## Mg14SiBi (Amm2): in-plane stress against biaxial strain in the (001) plane

The biaxial strain in the (001) plane is sought at which Mg14SiBi (Amm2) has an in-plane stress of 0.591 GPa, with a tolerance of 0.100 GPa. Calculations with PBE in VASP 6.6.1 decide the question. Runs can be performed at -1.5, -0.75, +0.75 and +1.5 %, and at no other setting.

Starting at -1.5 %, the result is -0.890 GPa. It is known that more stretching needs more tensile stress. With the present value too low, the next run uses -0.75 % and gives -0.516 GPa.

From the last two runs a linear estimate gives about +1.47 %, so the next run is at +1.5 %, the nearest setting to it. It returns 1.065 GPa. The linear estimate based on the last two runs is +0.83 %. At +0.75 %, the nearest setting available, the result is 0.546 GPa. The deviation from 0.591 GPa is within the tolerance. The search is complete after four runs.